Our question is at what biaxial strain in the (001) plane the in-plane stress of AlCl3 (C2/m) reaches 0.8 GPa, allowing a tolerance of 0.2 GPa. To answer it, we run calculations with PBE+D3(BJ) in VASP 6.6.1. Only -2, -1, +1 and +2 % are available as settings for the runs, and any answer must be chosen from among them.

Our first calculation, at +2 %, yields 1.8 GPa.
With a value that is too high, we can use what physics tells us to pick the next setting. In this case more stretching needs more tensile stress, which points toward -1 %, and that setting gives -1.0 GPa.
From a linear estimate based on the latest two runs, the target should be reached at about +0.9 %. We choose +1 % as the nearest setting and obtain 0.9 GPa.
This is close enough to 0.8 GPa to count as a match, so no further runs are needed. In total we made three runs.